Using MACE 0.3.16 and MACE-MPA-0, the maximum zone-centre phonon frequency without LO shift of 13 crystals of four elements is calculated candidate by candidate until one reaches 1640.13 cm⁻¹ within 20.00 cm⁻¹.

For each candidate, the volume per atom from earlier calculations is listed here.

<table>
<tr><th>candidate</th><th>structure</th><th>volume per atom (Å³)</th></tr>
<tr><td>CsCa2Nb3O10</td><td>P4/mmm</td><td>15.308</td></tr>
<tr><td>Na2VBiO6</td><td>R3</td><td>12.458</td></tr>
<tr><td>VWMoC</td><td>P3m1</td><td>13.246</td></tr>
<tr><td>ZnSnSbP</td><td>Pmm2</td><td>27.502</td></tr>
<tr><td>Cu6B2C3O3</td><td>Pmm2</td><td>10.631</td></tr>
<tr><td>Mg2SiSnAs4</td><td>C2</td><td>26.114</td></tr>
<tr><td>YNbMn2O6</td><td>Cc</td><td>14.214</td></tr>
<tr><td>TiSn3Te4S4</td><td>C2/m</td><td>28.463</td></tr>
<tr><td>La2Al4Ag3Au3</td><td>Amm2</td><td>20.248</td></tr>
<tr><td>NaAgGeO3</td><td>Pmm2</td><td>14.930</td></tr>
<tr><td>SrAl2PbO6</td><td>P4/mmm</td><td>11.337</td></tr>
<tr><td>Ba2MnNiO6</td><td>P4/mmm</td><td>13.084</td></tr>
<tr><td>Hg5Te2SeS2</td><td>I4mm</td><td>25.684</td></tr>
</table>

For crystals of four elements, a larger volume per atom mostly goes with a lower maximum zone-centre phonon frequency without LO shift, as earlier results show. We use this to choose.

The first candidate is Na2VBiO6, whose maximum zone-centre phonon frequency without LO shift comes out as 717.35 cm⁻¹.

Too low, then. Next is Cu6B2C3O3, whose volume per atom of 10.631 Å³ is smaller, and it yields 1640.77 cm⁻¹.

This is the crystal we were looking for, so the search ends.